# GaIn3O6 (R3): adjusting share of In replaced by Al to reach a given volume per atom

At what share of In replaced by Al does the volume per atom of GaIn3O6 (R3) reach 10.150 Å³, within 0.200 Å³? We answer this with PBE calculations in CP2K. The settings open to us are limited to 0, 33.3, 66.7 and 100 %.

At 0 % the result is 12.556 Å³.

Starting from an extreme setting gave a value above the target. That leaves only the settings on one side, and 66.7 % comes next, at 10.064 Å³. That meets the tolerance, and the search finishes after two runs.